The target was a band gap of 2.52 eV, within 0.10 eV, and the candidates were 12 crystals that contain gallium. I calculated them one at a time with revTPSS in VASP. The structures were not relaxed in these runs, as that had already been done with PBEsol.

The table below gives the known mean atomic mass of each candidate.

\begin{tabular}{lrr}
\hline
candidate & structure & mean atomic mass (u) \\
\hline
Ga4CdAu & Pmn2\_1 & 98.05 \\
LiGaSe2 & P-3m1 & 58.65 \\
GaInCu2O4 & P-3m1 & 46.95 \\
GaInSbAs & R3m & 95.31 \\
AlGa5P3N3 & Cm & 42.55 \\
ScAl2GaN4 & Pm & 28.08 \\
AlGaIn4Sb6 & P3m1 & 107.21 \\
Al3GaIn2N6 & Cm & 38.70 \\
La2Al3Ga3Pt4 & P6/mmm & 112.35 \\
GaIn3AsP3 & Pmm2 & 72.75 \\
Ga2S3 & Cc & 47.13 \\
ScAlGa2N4 & P-42m & 33.43 \\
\hline
\end{tabular}

For crystals that contain gallium, a higher mean atomic mass had mostly gone with a smaller band gap in earlier results. I chose candidates with that in mind.

My first pick was AlGa5P3N3, with a result of 0.15 eV. Too low, so I moved to a lower mean atomic mass and tried ScAl2GaN4, whose mean atomic mass is 28.08 u. The result was 2.98 eV. A linear estimate from the previous two results put the target at a mean atomic mass near 30.43 u. Next was ScAlGa2N4, whose mean atomic mass of 33.43 u was the closest left, and it came out at 2.46 eV. Since that was close enough to 2.52 eV, this crystal was the one sought.